**Screening crystals of space group Pmn2_1 for a target Young's modulus**

Target: a Young's modulus of 162.56 GPa, within 5.00 GPa, among 12 crystals of space group Pmn2_1. Candidates are calculated sequentially with SevenNet-l3i5 in SevenNet 0.13.0. The volume per atom of each candidate is known from earlier calculations and is listed below.

```
candidate  volume per atom (Å³)
InNi2Bi                  17.735
TiNbO4                   11.483
ZrTiSi2                  16.470
CoNiSiGe                 12.623
SiGe2                    22.481
NiPtSiGe                 14.646
TiWO5                    13.590
FeBiBr                   22.015
NiIrSiGe                 14.160
Ni2SiGe                  12.864
SrCaH4                   13.417
Zn2GaAgS4                21.189
```

For crystals of space group Pmn2_1, earlier calculations indicate that a lower Young's modulus mostly accompanies a larger volume per atom. The candidates are ranked accordingly. We begin with FeBiBr, which gives 68.55 GPa. Since the value is too low, NiPtSiGe is tried next because of its smaller volume per atom of 14.646 Å³. Its result is 107.18 GPa. The last result is short of the target, so the search moves to TiNbO4, which has a smaller volume per atom (11.483 Å³). It returns 214.61 GPa. From the last two results, a linear estimate places the target at about 13.015 Å³ in volume per atom. Among those left, Ni2SiGe is nearest, with 12.864 Å³, and returns 125.11 GPa. A straight line through the last two results puts the target at a volume per atom of about 12.286 Å³. Of the remaining candidates, CoNiSiGe comes closest (12.623 Å³), and it gives 126.50 GPa. After five runs, the workflow stops without finding a suitable crystal. The rule that guided the search, taken together with the values obtained, places the required volume per atom between 11.483 Å³ and 12.623 Å³. No untried candidate lies within that interval. The nearest value came from CoNiSiGe, with 126.50 GPa.